Finding a crystal with a given effective electron mass among crystals that contain tin

A crystal with an effective electron mass of 1.0 mₑ, within 0.1 mₑ, was sought among 11 crystals that contain tin. The effective electron mass was calculated for one candidate after another with r2SCAN in VASP.

The table below gives the band gap for each candidate, as obtained in earlier calculations.

```
candidate           band gap (eV)
SrMoSnO6 (P312)             2.378
TaAlSn2O6 (Fm-3m)           2.241
Ca2ZrSnO6 (Pm)              3.361
Cd4SiSnO8 (P2/m)            1.197
Ca2SnO4 (Pbam)              3.463
SnF3 (Fm-3m)                3.281
ZrHf2SnO8 (I-42m)           4.403
Zn2SiSnO6 (P2_1/c)          2.948
MgIn2SnAs4 (P1)             0.310
CsKSnH6O6 (R3)              4.291
NiSnO3 (R3c)                1.407
```

Among crystals that contain tin, earlier results indicate that the effective electron mass is mostly larger where the band gap is larger. This served as a guide in the search.

First, SrMoSnO6 was calculated, with a result of 0.8 mₑ.

To bring the result up, Ca2ZrSnO6 was taken next, as its band gap of 3.361 eV is larger. It gave 0.4 mₑ.

The result for Ca2ZrSnO6 moved away from the target, against the rule of thumb, so the band gap is not all that counts. The search was continued. To bring the result up, ZrHf2SnO8 was taken next, as its band gap of 4.403 eV is larger. It gave 0.9 mₑ.

The tolerance is met, so this is the crystal that was being looked for.